At what biaxial strain in the (10-10) plane does the density of HfTaC2 (R-3m) reach 14.39 g/cm³, to within 0.03 g/cm³? In this example we answer that question with rev-vdW-DF2 calculations in CP2K. Each calculation has to use one of the settings listed here: -3, -2, -1 and 0 %.

Starting at 0 %, we obtain 13.76 g/cm³. With the value currently too low, we can use the fact that stretching a crystal usually lowers its density. This points us to -2 %, which gives 14.16 g/cm³. Fitting a straight line to the last two runs puts the target at about -3.2 %. Running at the nearest available setting, -3 %, we obtain 14.37 g/cm³. This is within the tolerance, so the search ends here.